The biaxial strain in its plane at which the maximum zone-centre phonon frequency without LO shift of HfTeS (single layer) reaches 293 cm⁻¹, within 1 cm⁻¹, is sought. It is determined by calculations with PBE in VASP 6.6.1. Runs are limited to the following settings: 0, +0.75, +1.5 and +2.25 %.

The first run, at 0 %, gives 298 cm⁻¹. At the outermost setting used in the first run, the value came out too high, which leaves only the settings on one side. Of these, +0.75 % is taken next and gives 293 cm⁻¹. The target of 293 cm⁻¹ is thus reached within the tolerance, and the search ends here.